We search among 13 crystals that contain lithium for one with a maximum zone-centre phonon frequency without LO shift of 536.57 cm⁻¹ within 20.00 cm⁻¹, computing one candidate at a time with optB88-vdW in SIESTA 5.4.2. The table below lists the mean nearest-neighbour distance of each candidate from earlier calculations.

```json
[
  {"candidate": "LiMgPdSn", "structure": "F-43m", "mean nearest-neighbour distance (Å)": 2.8302},
  {"candidate": "Li2Te", "structure": "antifluorite", "mean nearest-neighbour distance (Å)": 2.8413},
  {"candidate": "Li2GaPt", "structure": "F-43m", "mean nearest-neighbour distance (Å)": 2.6381},
  {"candidate": "LiCuO2", "structure": "C2/m", "mean nearest-neighbour distance (Å)": 1.9264},
  {"candidate": "LiMgSb", "structure": "P4/nmm", "mean nearest-neighbour distance (Å)": 2.8486},
  {"candidate": "LiMgPtSn", "structure": "F-43m", "mean nearest-neighbour distance (Å)": 2.8244},
  {"candidate": "Li5AgSO2", "structure": "P4/mmm", "mean nearest-neighbour distance (Å)": 2.0490},
  {"candidate": "Li2MoGeO6", "structure": "R-3", "mean nearest-neighbour distance (Å)": 1.9355},
  {"candidate": "LiMgAgSn", "structure": "F-43m", "mean nearest-neighbour distance (Å)": 2.9261},
  {"candidate": "Li2GaAu", "structure": "F-43m", "mean nearest-neighbour distance (Å)": 2.7058},
  {"candidate": "Li2GaPd", "structure": "F-43m", "mean nearest-neighbour distance (Å)": 2.6518},
  {"candidate": "Li2Au3H6", "structure": "C2/m", "mean nearest-neighbour distance (Å)": 1.7613},
  {"candidate": "LiMgBi", "structure": "P4/nmm", "mean nearest-neighbour distance (Å)": 2.9314}
]
```

Among crystals that contain lithium, a larger mean nearest-neighbour distance has mostly gone together with a lower maximum zone-centre phonon frequency without LO shift in earlier results, and the search makes use of this.

For LiMgPtSn, the first candidate, we obtain a maximum zone-centre phonon frequency without LO shift of 336.00 cm⁻¹. The result lies below the target. We move to a smaller mean nearest-neighbour distance and choose Li2GaPt (2.6381 Å), which yields 447.72 cm⁻¹. To raise the result, we pick Li5AgSO2, whose mean nearest-neighbour distance is smaller at 2.0490 Å. The calculation gives 584.54 cm⁻¹. The search ends here without a match. The results so far and the search rule place the wanted mean nearest-neighbour distance between 2.0490 Å and 2.6381 Å, but none of the untried candidates falls in that range. The closest value comes from Li5AgSO2, at 584.54 cm⁻¹.